## Matching a required substitution energy within point defects in crystals that contain magnesium

For 12 point defects in crystals that contain magnesium, the substitution energy is computed one by one with r2SCAN using GPAW 26.7.0, until a value of 2.852 eV within 0.100 eV is found.

The table below lists the candidates together with their distance to the site's neighbours, as obtained in earlier calculations.

| candidate | crystal structure | defect | mean distance to neighbours (Å) |
|---|---|---|---|
| MgCu4Sn | F-43m | In-doped, cell of 24 atoms | 2.971 |
| Mg2Si | antifluorite | P-doped, cell of 24 atoms | 2.783 |
| CaMg3H8 | Immm | Au-doped, cell of 24 atoms | 1.919 |
| KMgF3 | cubic perovskite | Cs-doped, cell of 35 atoms | 2.912 |
| MgCuSn | half-Heusler | Cd-doped, cell of 24 atoms | 2.691 |
| MgGa2SnAs4 | I-42m | Hg-doped, cell of 40 atoms | 2.642 |
| MgZnGeO4 | Imma | Cu-doped, cell of 28 atoms | 2.086 |
| MgO | rock salt | Zn-doped, cell of 32 atoms | 2.130 |
| MgCdS2 | R-3m | In-doped, cell of 28 atoms | 2.721 |
| MgZnTe2 | P-4m2 | As-doped, cell of 32 atoms | 2.493 |
| Li2MgSi | P-43m | Pt-doped, cell of 32 atoms | 2.593 |
| MgZn2O3 | R3 | In-doped, cell of 24 atoms | 2.110 |

In earlier results for point defects in crystals that contain magnesium, the distance to the site's neighbours and the substitution energy mostly change in opposite directions: a larger distance to the site's neighbours is accompanied by a lower substitution energy. The choice of candidates follows this trend.

Starting with Hg-doped MgGa2SnAs4, the result is 1.583 eV. Too low a value calls for a smaller distance to the site's neighbours, and Zn-doped MgO, with 2.130 Å, is calculated next, yielding 2.870 eV. The search is ended here, since this crystal is the one sought. It was found after two runs.